I am searching for the biaxial strain in the (110) plane that brings the density of ScNbSn4 (I422) to 7.02 g/cm³, within 0.01 g/cm³. Each run is a MACE-MPA-0 calculation in MACE. My runs have to be done at one of -1.5, -0.75, 0, +0.75 and +1.5 %.

First setting tried: +0.75 %. Result: 7.08 g/cm³. So far the result is too high. I know that stretching a crystal usually lowers its density, so the next setting to try was +1.5 %. It gave 7.02 g/cm³. Close enough to 7.02 g/cm³. Search done.